# Which biaxial strain in the (001) plane gives Ga4InAs5 (Imm2) the wanted density

Problem: at which biaxial strain in the (001) plane does the density of Ga4InAs5 (Imm2) reach 5.293 g/cm³, within 0.008 g/cm³? I answer this with AM05 calculations in SIESTA. I can only carry out calculations at -1, 0, +1 and +2 % and at no other setting.

My first calculation is at 0 %, and the result is 5.235 g/cm³. So far the value is too low. From physics, stretching a crystal usually lowers its density. I therefore continue with -1 %, and the result is 5.293 g/cm³. With this I have met the target of 5.293 g/cm³ after two runs.